**Films with (11-20) faces that contain tellurium screened by electron affinity**

Goal: an electron affinity of 4.035 eV, with a tolerance of 0.040 eV. Candidates: 11 films with (11-20) faces that contain tellurium. Method: LDA in VASP 6.6.1, one crystal per run. Candidates and their mean nearest-neighbour distance, from earlier calculations:

| candidate | crystal structure | film | mean nearest-neighbour distance (Å) |
|---|---|---|---|
| SnPbTe2(11-20) | R-3m | 8.9 Å | 2.9619 |
| ZnTe(11-20) | wurtzite | 8.5 Å | 2.5544 |
| Zn2TeSe(11-20) | P3m1 | 4.1 Å | 2.3930 |
| Hg2TeSe(11-20) | P3m1 | 4.4 Å | 2.5884 |
| Zn2CdTe3(11-20) | P3m1 | 6.5 Å | 2.5960 |
| CdHgTeSe(11-20) | P3m1 | 6.6 Å | 2.6199 |
| Cd2TeS(11-20) | P3m1 | 4.3 Å | 2.5019 |
| CdPbTeSe(11-20) | R3m | 4.2 Å | 2.6788 |
| Zn5TeSe4(11-20) | R3m | 6.0 Å | 2.3921 |
| GaInTe2(11-20) | R-3m | 4.2 Å | 2.7641 |
| HgCdTe2(11-20) | P3m1 | 6.8 Å | 2.7407 |

For films with (11-20) faces that contain tellurium, a larger mean nearest-neighbour distance has mostly come with a larger electron affinity in earlier results, and the choice uses this. To begin, SnPbTe2(11-20) was calculated. It gives 4.200 eV. Too high. A crystal with a smaller mean nearest-neighbour distance comes next: GaInTe2(11-20), at 2.7641 Å. It gives 4.979 eV. Mean nearest-neighbour distance pointed one way, but the result for GaInTe2(11-20) went the other. The rule of thumb has limits. To bring the value down, the next candidate has a smaller mean nearest-neighbour distance: Zn2TeSe(11-20) (2.3930 Å). It returns 3.255 eV. Joining the last two results by a straight line points to a mean nearest-neighbour distance of roughly 2.5609 Å. ZnTe(11-20) lies nearest with 2.5544 Å and yields 3.385 eV. Too low. A crystal with a larger mean nearest-neighbour distance comes next: HgCdTe2(11-20), at 2.7407 Å. It gives 4.062 eV. That matches 4.035 eV within the tolerance, so this is the crystal.